**Finding a crystal with a wanted volume per atom among crystals that contain zinc**

We are looking for a crystal among 12 crystals that contain zinc whose volume per atom is 15.174 Å³, to within 0.500 Å³. Each candidate is calculated with PBEsol in SIESTA, one after the other.

For each candidate we already know the mean atomic mass, as shown below.

\begin{tabular}{lrr}
\hline
candidate & structure & mean atomic mass (u) \\
\hline
ZnGeP2 & I-42d & 50.0 \\
MgZnTe2 & P3m1 & 86.2 \\
CaZn2As2 & P-3m1 & 64.1 \\
Zn3Cu2O5 & R3m & 40.3 \\
ZnTlGe & P6\_3mc & 114.1 \\
MgZn2 & P6\_3/mmc & 51.7 \\
BaZn2As2 & I4/mmm & 83.6 \\
ZnGeN2 & R3m & 41.5 \\
ZnCdGeO4 & Pmma & 44.9 \\
Ti2ZnPd & P4/mmm & 66.9 \\
ZnGa2SiO6 & P4/mmm & 32.9 \\
ZnGeP2 & P-4m2 & 50.0 \\
\hline
\end{tabular}

We let earlier results guide the search. For crystals that contain zinc, those with a higher mean atomic mass have mostly shown a larger volume per atom. Our first calculation was for CaZn2As2. Its volume per atom is 20.496 Å³. Too high. We therefore moved to a lower mean atomic mass and took ZnCdGeO4, with 44.9 u. It yields 11.844 Å³. Drawing a straight line through the last two results, we expect the target at a mean atomic mass of roughly 52.3 u. MgZn2, with 51.7 u, is the nearest remaining candidate and gives 15.339 Å³. This crystal meets the target within the tolerance, so no further candidates were needed after three runs.